Screening crystals of space group C2 for a target formation energy

The search covers 12 crystals of space group C2. The target is a formation energy of -2.6560 eV/atom with a tolerance of 0.1000 eV/atom, and each candidate is calculated singly with r2SCAN+D3(BJ) in the unnamed plane-wave code.

Previous calculations have determined the volume per atom of all candidates. The table gives these results.

```
candidate      volume per atom (Å³)
Te5Se                         33.11
NbBr2O                        22.96
HfNbCN                        11.41
GaAg2BSe2S2                   19.93
AlPSe2S2                      23.95
MgSi2GeO7                     10.17
Zr3Te2Se2S2                   27.18
TeSe11                        27.67
ScPSe2S2                      24.28
BeCu2GeTe2Se2                 22.47
Sc4Se2SO3                     16.53
In2Cu2SeS3                    21.65
```

In crystals of space group C2, the formation energy has mostly increased with the volume per atom in earlier results. The search relies on this tendency when choosing candidates.

First, GaAg2BSe2S2 is examined. Its formation energy is -0.4316 eV/atom.

Too high a value calls for a smaller volume per atom. The candidate MgSi2GeO7, with 10.17 Å³, is calculated next and gives -2.7100 eV/atom.

It meets the target of -2.6560 eV/atom within the tolerance. The search ends after two runs.